SrZrO3 (Imma): search over biaxial strain in the (001) plane for a target density

Calculations with rigid-ion Morse in LAMMPS were used to find the biaxial strain in the (001) plane that brought the density of SrZrO3 (Imma) to 5.42 g/cm³, within 0.01 g/cm³. Settings available for the runs: -2.4, -1.6, -0.8 and 0 %. Nothing in between could be run.

A first calculation at -1.6 % gave 5.46 g/cm³. The value so far was too high. Since stretching a crystal usually lowers its density, the next run used 0 %, on the side this pointed to, and gave 5.34 g/cm³. Fitting a straight line to the last two runs gave about -1.07 %. The closest setting on hand, -0.8 %, was run next and gave 5.40 g/cm³. The search stopped without success. Runs at the neighbouring settings -1.6 % and -0.8 % fell on either side of the target, 5.42 g/cm³, both outside the tolerance. -0.8 % was the closer, with 5.40 g/cm³. By linear interpolation the target corresponded to about -1.07 %.